Among 13 crystals that contain sulfur, one with a minimum direct gap of 1.1 eV, within 0.1 eV, was sought. Candidates were calculated one after another with r2SCAN in GPAW.

The mean atomic mass of each candidate was already known and is listed below.

```
candidate      structure  mean atomic mass (u)
Be2Hg2SeS3          P3m1                    74
K6ZnS4            P6_3mc                    39
Na3NbS4            P-43m                    36
ScCdSbS              R3m                    78
SnS                 Cmcm                    75
LiHS                Ama2                    13
NaGaS2            I4/mcm                    39
Cd8TeSe3S4          P3m1                    87
Hf2Sn2TeS7            Cm                    79
Rb2S        antifluorite                    68
ZnHgSeS             Pmm2                    94
YAgTeS              Pmm2                    89
Mg3ZnS4             C2/m                    33
```

The search drew on earlier results for crystals that contain sulfur, in which a higher mean atomic mass mostly coincided with a smaller minimum direct gap.

The first candidate was Na3NbS4, with a calculated minimum direct gap of 3.4 eV. Since the value exceeded the target, Hf2Sn2TeS7 was chosen for its higher mean atomic mass of 79 u. Its result was 0.2 eV. The last two results, joined by a straight line, pointed to a mean atomic mass of about 67 u. Among the remaining crystals, Rb2S was closest at 68 u, giving 2.7 eV. A straight line through the two latest results set the target near a mean atomic mass of 75 u, so SnS, at 75 u, was calculated next. It gave 1.0 eV. This was the crystal sought, and the search for 1.1 eV ended after four runs.